Calculations with PBEsol in VASP 6.6.1 are used to find the share of N replaced by C at which the density of TaNbN (P31m) equals 11.645 g/cm³ to within 0.040 g/cm³. Runs can only be made at the following settings: 0, 33.3, 66.7 and 100 %.

The first run, at 0 %, gives 12.120 g/cm³. Setting 33.3 % was chosen next. The first run, at the end of the available range, had given a value above the target, which leaves only settings on one side. The run with 33.3 % gives 11.963 g/cm³. The value moved toward the target without reaching it. A run further on, at 66.7 %, yields 11.762 g/cm³. By a linear estimate the target lies at about 86 %. The nearest setting, 100 %, is run next and gives 11.576 g/cm³. Outcome: no setting found. The results for the neighbouring settings 66.7 % and 100 % enclose the target, 11.645 g/cm³, but each lies outside the tolerance. Of the two, 100 % comes closest with 11.576 g/cm³, and interpolating linearly gives the target at roughly 88 %.